The question here is which biaxial strain in the (010) plane gives HfTiSi3Ge (C2) a volume per atom of 15.20 Å³, within 0.03 Å³, and we settled it with PET-OMat-S calculations in UPET. Calculations are available only at -2.4, -1.6, -0.8 and 0 %, so the answer is limited to these settings.

Starting at -0.8 %, we obtain 15.56 Å³.

So far the result is too high. Because stretching a crystal usually gives it more volume, the search continued with -1.6 % and obtained 15.38 Å³.

The last two runs, joined by a straight line, suggest roughly -2.40 %, and the nearest setting we could use, -2.4 %, yields 15.21 Å³.

This lies within the tolerance around the target of 15.20 Å³, so the search ends after three runs.